Among 12 crystals that contain molybdenum, we want one whose formation energy is 0.22 eV/atom, within 0.04 eV/atom. The formation energy is calculated for each candidate in turn, with PET-OMat-S in UPET.

Earlier calculations give the following mean nearest-neighbour distance for each candidate.

| candidate | structure | mean nearest-neighbour distance (Å) |
|---|---|---|
| NiMo2 | I4/mmm | 2.655 |
| TaW2Mo | F-43m | 2.776 |
| NbNiMo2 | Heusler | 2.703 |
| Nb2W3Mo2 | C2/m | 2.765 |
| TiCo8Mo3 | P3m1 | 2.446 |
| Zr2HfMoSi4 | Pm | 2.568 |
| WMo3N2 | C2/m | 2.111 |
| CrMoSb4 | P2 | 2.720 |
| WMo3N4 | C2/m | 2.177 |
| Ti3Cu2Mo | P-3m1 | 2.663 |
| Ta4WMoC2N4 | Cm | 2.220 |
| TaVMoC2 | R3m | 2.116 |

Earlier results for crystals that contain molybdenum show that a larger mean nearest-neighbour distance mostly goes with a higher formation energy. We use that to guide the choice. For the first candidate, TiCo8Mo3, the formation energy is −0.05 eV/atom. Too low. Next is NiMo2, whose mean nearest-neighbour distance is larger at 2.655 Å, and it gives 0.21 eV/atom. So this is the one, and the search ends here.